Searching crystals of space group Cm for a target estimated Vickers hardness

Using GFN1-xTB in tblite, we calculate the estimated Vickers hardness of candidates from a set of 13 crystals of space group Cm, one at a time, until one lies within 0.1 GPa of 5.5 GPa.

We start from the bulk modulus of each candidate, which earlier calculations provide. The table shows the values.

```
candidate    bulk modulus (GPa)
Al4Ga4As3P5                  65
AlGa3InAsP4                  69
Ga6SbAsP4                    64
Al7SbAs2P4                   70
Al5InP6                      69
Al2Ga3InP6                   71
In2AsP                       60
Ga3InSbAs3                   59
Al2AsP                       69
SiGe3                        73
Ga5InAs3P3                   65
Al2In3AsP4                   66
Al6GaAs6P                    66
```

We can use a trend from earlier results here. For crystals of space group Cm, those with a higher bulk modulus mostly also have a higher estimated Vickers hardness.

The first candidate is AlGa3InAsP4, and its estimated Vickers hardness comes out as 5.3 GPa. Too low. We pick Al7SbAs2P4, whose bulk modulus is higher at 70 GPa, and obtain 4.8 GPa. The result for Al7SbAs2P4 breaks the rule of thumb, a reminder that the bulk modulus is not the only factor. The search continues. To bring the result up, we choose SiGe3, whose bulk modulus of 73 GPa is higher. Its result is 5.6 GPa. That matches the target within the tolerance, and the search ends with this crystal.